The pressure at which Mg2Sn (antifluorite) reaches a given density

Target: a density of 3.76 g/cm³ for Mg2Sn (antifluorite), within 0.03 g/cm³. Variable: pressure. Method: PBEsol in Quantum ESPRESSO 7.5. The set of possible settings is fixed. It consists of 0, 2, 4, 6 and 8 GPa.

A first calculation at 0 GPa yields 3.62 g/cm³. Because pressure raises the density and the current value is too low, the next setting to try is 4 GPa. This yields 3.91 g/cm³. The last two runs define a straight line. It hits the target near 1.9 GPa. The run at 2 GPa, the nearest setting, gives 3.77 g/cm³. The tolerance is met. The search stops here.